At which share of Ir replaced by Cu does the density of Ir (fcc) attain 18.868 g/cm³, within a tolerance of 0.700 g/cm³? This question is addressed by PET-MAD-S 1.6 calculations in UPET 0.3.1. The set of settings at which runs were possible comprises 0, 25, 75 and 100 % and no others.

The search starts at 75 % and returns 13.018 g/cm³.

Because the value is too low and one run alone does not reveal which way to proceed, a second calculation at 100 % is carried out. It returns 9.206 g/cm³.

From a linear estimate through the last two points, the target is expected near 37 %. We therefore run at 25 %, the closest available setting, and obtain 19.261 g/cm³.

The result agrees with the target of 18.868 g/cm³ within the tolerance, which concludes the search.